Goal for GdBrO (P4/nmm): find the biaxial strain in the (001) plane that gives a maximum zone-centre phonon frequency without LO shift of 529.54 cm⁻¹, to within 2.00 cm⁻¹. Runs are done in SevenNet at the SevenNet-l3i5+D3(BJ) level. Calculations are limited to -3, -2, -1 and 0 %.

The first setting tried is 0 %, which gives 487.16 cm⁻¹. Too low on the first run, which already used an extreme setting. The remaining choices all lie on one side. Trying -1 %: 500.69 cm⁻¹.

On a linear estimate the target lies at about -3.1 %. The closest setting that can be run is -3 %: 528.52 cm⁻¹. Close enough to 529.54 cm⁻¹. Stopped after three runs.

The table gives every run from this search, in order of execution.

| strain (%) | max. phonon at Γ, no LO shift (cm⁻¹) |
|---|---|
| 0 | 487.16 |
| -1 | 500.69 |
| -3 | 528.52 |